Exercise: find the strain along [100] under uniaxial stress for which the mean nearest-neighbour distance of Al2Ga2As3P (Cm) equals 2.415 Å to within 0.001 Å. We use PBEsol, as implemented in VASP. Only the settings -2, -1, 0, +1 and +2 % are available for the calculations.

At 0 %, the calculation gives 2.411 Å.
We have a value that is too low. It is known that stretching a crystal usually moves its atoms apart. That points the search toward +2 %. With +2 % we obtain 2.419 Å.
We draw a straight line through the last two results. It meets the target near +1.0 %. We run at +1 %, the closest setting, and get 2.415 Å.
The tolerance is met. The search took three runs.